Wanted is the biaxial strain in the (100) plane at which the volume per atom of GaIn2BAs4 (I-4) comes to 21.9 Å³, give or take 0.1 Å³. The answer comes from calculations with PBEsol in GPAW 26.7.0. Runs are possible only at -2, -1, 0, +1 and +2 %.

The search begins at +2 %, which gives 22.8 Å³. So far the value is too high. It is known that stretching a crystal usually gives it more volume. This points to +1 % as the next setting. The result is 22.6 Å³. By a straight line through the last two results, the target lies at about −2.5 %. The nearest setting available is −2 %. There the result is 21.9 Å³. This meets the target of 21.9 Å³. The search took three runs.